This section determines the strain along [001] under uniaxial stress at which the transverse strain of Ni2SiGe (Pmn2_1) reaches 0.403 %, within 0.070 %, using PBE calculations in VASP. Calculations are available only at the settings -2.4, -1.2, +1.2 and +2.4 %.

A first calculation at +1.2 % yields -0.358 %. The value obtained so far is too low. Since a crystal that is stretched in one direction usually shrinks across it, the next run uses -2.4 %, which gives 0.767 %. The last two runs, joined by a straight line, point to roughly -1.2 %. At -1.2 %, the closest setting that can be used, the result is 0.368 %. This is within the tolerance, and the search ends after three runs.

In the order in which they were performed, the runs are as follows.

| strain (%) | transverse strain (%) |
|---|---|
| 1.2 | -0.358 |
| -2.4 | 0.767 |
| -1.2 | 0.368 |